## Ta4WN5 (P-6m2): strain along [0001] under uniaxial stress required for a target transverse strain

Aim: find the strain along [0001] under uniaxial stress at which Ta4WN5 (P-6m2) has a transverse strain of -0.226 %, within 0.040 %. Calculations with PET-OMat-S in UPET. Available settings for the runs: -2, -1, +1 and +2 %. No other values can be run.

At +2 % the first run gives -0.447 %. So far the value is too low. The next run uses +1 %, chosen because a crystal that is stretched in one direction usually shrinks across it. It gives -0.217 %.

That meets the target -0.226 % within tolerance. Search stopped after two runs. Exactly -0.226 % would lie at about +1.04 %, interpolated from the runs.